### Band gap of Al2O3 (R-3c) as a function of strain along [0001] under uniaxial stress

This search looks for the strain along [0001] under uniaxial stress that gives Al2O3 (R-3c) a band gap of 8.253 eV, with a tolerance of 0.010 eV. All runs use G0W0@PBE in VASP 6.6.1. Before these calculations, all structures had been relaxed with PBE. The available settings are limited to 0, +0.8, +1.6 and +2.4 %.

The run at 0 % comes first and gives 8.377 eV. The starting setting lay at the limit of the range, and its value exceeded the target. All remaining candidates lay on one side of it. +0.8 % was tried next and gave 8.339 eV.

A linear estimate from the last two results puts the target near +2.61 %. The closest setting is +2.4 %, which gives 8.147 eV. A linear estimate points to roughly +1.52 %, so the next run is at the nearest setting, +1.6 %. It gives 8.247 eV. At +1.6 %, the value 8.247 eV lies within the tolerance, and the search ends after four runs.

The complete sequence of runs is given in the following table.

| strain (%) | band gap (eV) |
|---|---|
| 0 | 8.377 |
| 0.8 | 8.339 |
| 2.4 | 8.147 |
| 1.6 | 8.247 |